Which of the crystals of two elements has the mean nearest-neighbour distance I want?

Among 10 crystals of two elements, I looked for a mean nearest-neighbour distance of 2.2514 Å to within 0.0200 Å, calculating one candidate at a time with SevenNet-0 in SevenNet 0.13.0.

Each candidate's mean atomic mass was available before the search:

| candidate | mean atomic mass (u) |
|---|---|
| Co2Si3 (P-4c2) | 40 |
| IrMo (Pmma) | 144 |
| WSi2 (P6_422) | 80 |
| CrGe (P2_13) | 62 |
| TiNi (CsCl type) | 53 |
| Sn6O (P-31m) | 104 |
| HfMn2 (P6_3/mmc) | 96 |
| ZnO (P4_2/mmc) | 41 |
| Ag3W (Cu3Au type) | 127 |
| Hf3C2 (P6_3/mmc) | 112 |

To pick the next candidate, I leaned on a pattern seen in earlier results for crystals of two elements: where the mean atomic mass is higher, the mean nearest-neighbour distance is mostly larger as well. The search opens with WSi2, whose mean nearest-neighbour distance turns out to be 2.5735 Å. The result is above the target, so I picked Co2Si3, whose mean atomic mass is lower at 40 u. It gives 2.2399 Å. That meets the target of 2.2514 Å, so this crystal is the one.